**Finding a match for a given electronic permittivity in crystals that contain rubidium**

This memo tracks a search over 10 crystals that contain rubidium. Target electronic permittivity: 2.2, within 0.1. Runs use PBEsol in the unnamed code, one crystal at a time. Earlier calculations give the band gap of each candidate:

```
candidate           structure  band gap (eV)
CsRbBrCl                 P4mm          4.432
RbCaF3       cubic perovskite          6.516
Rb2KTa2NbO9              P3m1          2.190
CsRbPb2Cl6             Pmn2_1          3.143
RbNbO3                   P4mm          1.656
RbBF4                    Cmcm          7.590
Cs5RbI6                 P-3m1          3.875
RbBe2BO3F2                R32          6.046
CsRbPb2Br6             Pmn2_1          2.714
Cs3RbF4                 Pm-3m          5.265
```

In earlier results for crystals that contain rubidium, band gap and electronic permittivity mostly move in opposite directions. A larger band gap points to a lower electronic permittivity. The next candidate is picked on that basis. The first run is on CsRbPb2Cl6. It gives 3.5. Above target. Next candidate: Cs3RbF4, whose band gap is larger at 5.265 eV. Result: 2.4. By a straight line through the last two results, the target lies near 5.651 eV in band gap. RbBe2BO3F2 is closest at 6.046 eV. It gives 2.2. RbBe2BO3F2 meets the target with 2.2. The search took three runs.